For BeTe (zinc blende), the strain along [110] under uniaxial stress is sought at which the mean nearest-neighbour distance equals 2.3853 Å within a tolerance of 0.0010 Å. The mean nearest-neighbour distance is calculated with LDA using GPAW 26.7.0. Calculations are available only at -2.4, -1.2, 0, +1.2 and +2.4 %.

The first run, at +2.4 %, gives 2.4059 Å. So far the result is too high. It is known that stretching a crystal usually moves its atoms apart. The search therefore moves to 0 %, and the result there is 2.4048 Å. The last step moved the value in the right direction but not far enough. The next run is at -2.4 %, further along, and gives 2.3851 Å. The result meets the target of 2.3853 Å within the tolerance, so the search stops after three runs.